Among 9 crystals of the WC type, we look for one with a Debye temperature of 487 K, to within 20 K. Calculations use MACE-MPA-0 in MACE, one candidate per run.

We start from the volume per atom of each candidate, known from earlier calculations:

| candidate | volume per atom (Å³) |
|---|---|
| WC | 10.2 |
| TaCu | 15.2 |
| CoRh | 12.9 |
| CrC | 8.2 |
| MgAl | 19.7 |
| MoC | 10.3 |
| CaEu | 42.8 |
| NbC | 11.8 |
| CuIr | 13.4 |

The choice is guided by earlier results for crystals of the WC type, where a larger volume per atom mostly went along with a lower Debye temperature.

First up is WC, which gives 613 K. The last value is too high. A larger volume per atom points to TaCu, at 15.2 Å³, which gives 155 K. A linear estimate based on the last two results gives a volume per atom of about 11.6 Å³. The closest remaining candidate, NbC with 11.8 Å³, gives 491 K. This is the crystal we were looking for, so the search ends here.